## Screening crystals of space group Amm2 by shear modulus

Among 13 crystals of space group Amm2, I looked for one with a shear modulus of 131.04 GPa, within 4.00 GPa, calculating one at a time with GFN1-xTB in tblite.

I have listed the volume per atom for every candidate below, as known from earlier calculations.

| candidate | volume per atom (Å³) |
|---|---|
| B8SbAsP6 | 12.6 |
| Al4SbP3 | 22.1 |
| ZrSi3C4 | 12.5 |
| Al10GaInAs12 | 22.1 |
| Si5Sn | 23.4 |
| Si7Sn | 23.0 |
| B4AsP3 | 12.3 |
| Si8GeSn6C | 23.3 |
| B4SbP3 | 13.1 |
| Si5GeSn2 | 24.5 |
| Al8As5P3 | 21.5 |
| AlGa3SbAs3 | 24.6 |
| In3TlAs3P | 28.3 |

Among crystals of space group Amm2, a larger volume per atom has mostly gone with a lower shear modulus in earlier results. That steered which candidate I picked next. I started with B8SbAsP6, which gave 124.79 GPa. That is too low, so the next candidate needed a smaller volume per atom: B4AsP3, with 12.3 Å³. It gave 133.44 GPa. That matches the target of 131.04 GPa, so the search among the crystals ended here after two runs.